**A search of crystals of space group P321 that contain fluorine for a given formation energy**

Which of 11 crystals of space group P321 that contain fluorine has a formation energy of −3.23 eV/atom, within 0.02 eV/atom? The formation energy is calculated with PBE+U in VASP 6.6.1, one candidate at a time.

The mean atomic mass is known for every candidate. It is given below:

| candidate | mean atomic mass (u) |
|---|---|
| MnFeAgF6 | 37 |
| KFeCoF6 | 30 |
| LiMnZnF6 | 27 |
| LiAlNiF6 | 23 |
| CrNiCuF6 | 32 |
| MgCrAgF6 | 33 |
| NaGaFeF6 | 29 |
| MnFe2Cu6F18 | 33 |
| KNaMnF6 | 26 |
| NaCdCoF6 | 34 |
| NaVCoF6 | 27 |

For crystals of space group P321 that contain fluorine, mean atomic mass and formation energy mostly rise together in earlier results. A higher mean atomic mass thus points to a higher formation energy. This rule is limited to crystals of space group P321 that contain fluorine. The first candidate is MnFe2Cu6F18. Its formation energy comes out at −2.12 eV/atom. The result is above the target, so we pick a crystal with a lower mean atomic mass. This is LiAlNiF6, with 23 u. It yields −3.23 eV/atom. Its result lies within the tolerance of the target value, −3.23 eV/atom. This crystal is the one sought.